Among 11 phosphorus-doped crystals, I looked for one with a gap between filled and empty levels of 1.96 eV, give or take 0.10 eV. Each candidate was calculated separately with HSE06 in the unnamed code.

The table below lists the distance to the site's neighbours of each candidate, as known from earlier calculations.

| candidate | crystal structure | defect | mean distance to neighbours (Å) |
|---|---|---|---|
| Ba2In2O5 | Ima2 | P-doped, cell of 36 atoms | 2.464 |
| MgHg3Te4 | I-42m | P-doped, cell of 32 atoms | 2.490 |
| Cu2GeSe2S | Cmc2_1 | P-doped, cell of 36 atoms | 2.281 |
| SrAl4O7 | C2/c | P-doped, cell of 24 atoms | 2.415 |
| CaTiGeO5 | C2/c | P-doped, cell of 32 atoms | 2.171 |
| Sr3Ti2O7 | I4/mmm | P-doped, cell of 48 atoms | 2.343 |
| Bi2S3O12 | C2/c | P-doped, cell of 34 atoms | 2.111 |
| BaO | NiAs type | P-doped, cell of 48 atoms | 3.031 |
| LaAsO4 | I4_1/a | P-doped, cell of 60 atoms | 1.552 |
| MoO3 | P2_1/c | P-doped, cell of 32 atoms | 1.533 |
| Ca2Ga2O5 | Ima2 | P-doped, cell of 36 atoms | 2.341 |

Among phosphorus-doped crystals, the earlier data show distance to the site's neighbours and gap between filled and empty levels mostly moving in opposite directions: a larger distance to the site's neighbours usually means a smaller gap between filled and empty levels. The choice of candidates follows that.

I started with P-doped Bi2S3O12, which gives 2.66 eV.

Since the result is above the target, I picked a crystal with a larger distance to the site's neighbours, P-doped Cu2GeSe2S with 2.281 Å, and got 0.00 eV.

A straight-line fit to the last two points suggests a distance to the site's neighbours of about 2.156 Å. That makes P-doped CaTiGeO5 (2.171 Å) the best remaining pick, and it comes out at 1.96 eV.

This crystal fits 1.96 eV, which means the search is over after three runs.